# Which of the crystals of three elements has the mean nearest-neighbour distance we need

I went looking among 11 crystals of three elements for one with a mean nearest-neighbour distance of 2.764 Å (tolerance 0.020 Å), running VASP with PBE on one candidate after another. These are the candidates, each with its known mean atomic mass:

```
candidate,structure,mean atomic mass (u)
AlGaO3,R3c,28.94
ZrTi2C3,P-3m1,37.17
Si4GeC5,R3m,24.50
NiPd2Si6,P-3m1,48.89
Ga3AsN2,Imm2,52.02
LiMnF3,Pccn,23.77
LuBiO3,I4/mcm,86.39
CaTiO3,Amm2,27.19
GaBiO3,C2/m,65.34
ZrNbRu2,P4/mmm,96.57
BaZnF4,Cmc2_1,46.45
```

The choice was guided by earlier results on crystals of three elements: those with a higher mean atomic mass mostly also have a larger mean nearest-neighbour distance.

The first crystal I calculated was LuBiO3, which gave 2.290 Å. As the last result was too low, the search moved to a higher mean atomic mass and took ZrNbRu2 (96.57 u), giving 2.772 Å. So this is the crystal I was looking for, and I stopped after two runs.